To find the biaxial strain in the (0001) plane that gives Zn2GeSnO6 (R3) a band gap of 1.053 eV (within 0.001 eV), I ran CP2K with PBE at several settings. Keep in mind that the settings are limited to -4.5, -3, -1.5 and 0 %.

At 0 %, the result was 0.934 eV.

Since the first setting sits at the edge of the range and fell short, only one direction is open. I ran -3 % next. The result is 1.053 eV.

This lies within the tolerance of the target. The search took two runs.